The aim is to find the pressure at which the volume per atom of Ga2GeBi2Te7 (P3m1) reaches 27.955 Å³, to within 0.200 Å³. Calculations with rev-vdW-DF2 in VASP 6.6.1 are used for this. Only the following settings can be calculated: 0, 1.5, 3 and 6 GPa.

First run: 30.071 Å³ at 0 GPa. Because pressure lowers the volume per atom, a value that is too high points towards 3 GPa. That setting yields 28.078 Å³. That meets the target of 27.955 Å³ within the tolerance, and the search stops after two runs.